**Screening crystals of three elements by density**

The task is to find which of 13 crystals of three elements comes to a density of 4.2 g/cm³, allowing 0.3 g/cm³. The candidates are calculated with r2SCAN in VASP, one at a time. Before the search starts, the mean atomic mass of each candidate is known. The values are given below.

```
candidate  structure  mean atomic mass (u)
Li2MgIn      Heusler                  38.3
Hf3MoC4        Pm-3m                  84.9
Zr6CO           P312                  71.9
Al2CuRh         P4mm                  55.1
Ga4SnSe7          Pc                  79.2
Ti3AlC2     P6_3/mmc                  32.4
Al2GaTe3        C2/m                  84.4
GaAgTe2      P-42_1m                 108.2
CaMg2S3        P-3m1                  30.8
Cd3PbS4          R3m                  84.1
SiPb6O8        F-43m                  93.3
Tl2SeS          Ima2                 129.9
Ta3NbC4        Pm-3m                  85.5
```

Earlier results for crystals of three elements show that those with a higher mean atomic mass mostly also have a higher density. This was used to guide the choice of candidates.

The search starts with Ga4SnSe7, which gives 4.9 g/cm³. The value is too high. The next choice is therefore Al2CuRh, which has a lower mean atomic mass of 55.1 u, and its result is 6.7 g/cm³. Against the rule of thumb, Al2CuRh gives a value further from the target. So the mean atomic mass is only a rough guide, and more candidates are tried. Since the result is above the target, a crystal with a lower mean atomic mass is chosen next. This is Ti3AlC2, whose mean atomic mass is 32.4 u, and it gives 4.2 g/cm³. This matches the target of 4.2 g/cm³ within the tolerance, so the search among the crystals ends here.